Target: a distance to the site's neighbours of 2.157 Å for WP2 (Cmc2_1), within 0.010 Å. The setting varied is share of P replaced by C, and each run uses PBEsol in the unnamed code. The available settings are limited to 0, 4.17, 6.25 and 12.5 %.

A first run at 4.17 % yields 1.883 Å.

The value is too low. With only one run the direction is unknown, so a second run follows at 12.5 %, giving 1.870 Å.

That moved away from the target. Going the other way, to 0 %, gives 2.161 Å.

That meets the target of 2.157 Å within the tolerance, and the search stops after three runs.